We want the elastic constant C11 of ZnO (zinc blende) to be 179.9 GPa, give or take 1.0 GPa. The setting we change is the pressure. Each run is a PET-OMAD-S calculation in UPET. The calculations can be done at 0, 1.5, 3 and 6 GPa. No other settings are available.

At 0 GPa, the first run gives 169.4 GPa. Since the first setting was at the end of the list and gave a value that is too low, the remaining settings all lie on one side. We take 3 GPa. The result is 179.9 GPa. This is close enough to the target of 179.9 GPa, and we stop after two runs.